At what thickness of a hydrogen-capped film with (001) faces does the band gap of Ge (diamond) come to 1.80 eV, within 0.06 eV? I answered this with PBE calculations in SIESTA. In practice, runs were possible at the following settings and no others: 5.8, 8.6, 11.5 and 14.4 Å.

At 11.5 Å, the first calculation gives 0.80 eV. Since this is too low and a single run gives no direction, a second run followed at 14.4 Å, giving 0.57 eV. Going the other way, to 8.6 Å, gives 1.14 eV. Moving in the same direction but further, to 5.8 Å, gives 1.81 eV. This is within the tolerance, so the search ended here.